Among 12 crystals that contain gallium, we search for one whose elastic constant C13 is 102 GPa within 3 GPa. The candidates are calculated one by one with PET-OMAD-S, using UPET. The table below gives the mean nearest-neighbour distance for each candidate, taken from earlier calculations.

```
candidate    structure  mean nearest-neighbour distance (Å)
GaInSe2           R-3m                                2.819
Ga3InN4         I4/mmm                                2.109
ZnGa4As4S          R3m                                2.405
ScAlGa2N4         P3m1                                1.946
CaAl2GaAs         P3m1                                2.608
ScGaAsP            R3m                                2.435
GaIn4Sb3As2        R3m                                2.675
BaAlGa           P-6m2                                2.913
Ga2In4As3P3       P3m1                                2.482
LaZnGaPt           R3m                                2.688
Sc2GaN3          P-3m1                                2.184
GaCuBTe4           I-4                                2.376
```

In crystals that contain gallium, as earlier results show, the elastic constant C13 mostly decreases as the mean nearest-neighbour distance becomes larger. This served as our guide in the search. We start with GaIn4Sb3As2, which gives 27 GPa. The result is below the target. We therefore pick Sc2GaN3, whose mean nearest-neighbour distance is smaller at 2.184 Å, and obtain 100 GPa. This crystal is the one the search was after. Finding it took two runs in total.